The aim is to find, among 14 crystals of space group R-3m, one with a density of 3.17 g/cm³ ± 0.30 g/cm³. Candidates are calculated one by one with r2SCAN in VASP 6.6.1.

The mean atomic mass of each candidate is already known. It is listed below.

```
candidate  mean atomic mass (u)
CsLaS2                    83.98
InSb                     118.29
YTlSe2                   112.81
Ni3Pb2S2                  93.51
YOF                       41.30
NaPt2S3                   84.89
Al4CoIr2                  78.76
Al3Rh                     45.96
SiGe3                     61.49
Hf3N2                    112.70
AlSi2                     27.72
Pb2NCl                   115.96
NiIrSi4                   60.54
CuMo                      79.75
```

In earlier results for crystals of space group R-3m, mean atomic mass and density mostly rise together. We pick candidates with this in mind.

The search begins with Pb2NCl. The calculated density is 8.52 g/cm³. The result exceeds the target. We move to NiIrSi4, with a lower mean atomic mass of 60.54 u, and get 7.09 g/cm³. To bring the value down, a crystal with a lower mean atomic mass is chosen. This is AlSi2 (27.72 u), which gives 2.65 g/cm³. From a straight line through the last two points, the target lies near a mean atomic mass of 31.56 u. We take YOF, at 41.30 u, and get 5.23 g/cm³. Result: none found. The search rule and the data collected place the mean atomic mass of the wanted crystal between 27.72 u and 41.30 u. Every candidate not yet tried lies outside this range. The closest value was AlSi2's, at 2.65 g/cm³.